Which biaxial strain in the (010) plane gives the wanted mean nearest-neighbour distance for SiGe (Cc)

I looked for the biaxial strain in the (010) plane at which SiGe (Cc) has a mean nearest-neighbour distance of 2.3819 Å, within 0.0010 Å. The runs used CHGNet 0.3.0 in the chgnet package. The calculations can only be done at -3, -2, -1 and 0 %, so those are the values to pick from.

I started at 0 %. That gave 2.4061 Å. The value so far is too high. We know that stretching a crystal usually moves its atoms apart. So I tried -2 % next. It gives 2.3916 Å. From the last two runs, a linear estimate gives roughly -3.3 %. So I ran -3 %, the nearest setting. That gave 2.3819 Å. This lies within the tolerance of the target. The search took three runs.